### The strain along [11-20] under uniaxial stress at which ZnS (wurtzite) reaches a chosen minimum direct gap

The target is a minimum direct gap of 3.433 eV for ZnS (wurtzite), with a tolerance of 0.005 eV, and the setting to be varied is the strain along [11-20] under uniaxial stress. The calculations are done with HSE06@PBE in GPAW. The geometries were taken from an earlier relaxation with PBEsol. It should be kept in mind that the runs are restricted to the settings 0, +0.8, +1.6 and +2.4 %.

The first calculation, at +2.4 %, gives 3.371 eV. The search began at one of the two extreme settings, and the value obtained there was too low. This leaves only the settings on a single side as options, and +1.6 % was run next. It gave 3.403 eV.

The last two runs define a straight line that crosses the target at about +0.85 %. Of the available settings, +0.8 % is closest, and it yields 3.435 eV. The value now agrees with the target of 3.433 eV within the tolerance, and the search is complete after three runs.